The question addressed is which of 14 crystals of space group Pm-3m that contain antimony has a volume per atom of 28.94 Å³, within 1.00 Å³. The volume per atom is calculated one candidate at a time with PBE in VASP.

The following table gives the mean atomic mass, already known, for each candidate.

```
candidate  mean atomic mass (u)
Sn3SbSe                     111
Rb3Sb2P3                     74
Ru3Sb5                      114
Cr3MoSb                      75
In2Sb3                      119
CsSb6                       123
Zr3Sb2                      103
Li3Ga2Sb3                    66
Ba3SbP                      113
YSb3As4                      94
Mg3BiSb                      81
CaB3Sb3                      63
Li3Ta2Sb3                    94
Sr4SbO3                      65
```

For crystals of space group Pm-3m that contain antimony, it is known from earlier results that a higher mean atomic mass mostly goes with a larger volume per atom. Candidates are chosen with this in mind.

A first calculation was made for CsSb6, giving 57.30 Å³.

Since the result was too high, Li3Ga2Sb3 was chosen next for its lower mean atomic mass of 66 u. A value of 22.76 Å³ was obtained.

Drawing a straight line through the last two results gives a mean atomic mass of about 76 u for the target. Among those left, Cr3MoSb (75 u) is nearest, and it yielded 20.84 Å³.

Contrary to the rule of thumb, Cr3MoSb gave a value further from the target, which shows that the mean atomic mass does not decide the matter alone. The search was then continued. To bring the result up, a candidate with a higher mean atomic mass is needed. The next calculation is for YSb3As4, with a mean atomic mass of 94 u, and gives 26.20 Å³.

From a straight line through the last two points, the target is expected at a mean atomic mass of about 104 u. The run was made for Zr3Sb2, whose mean atomic mass of 103 u is closest, giving 29.49 Å³.

With this result, the crystal sought is identified, and the search is stopped.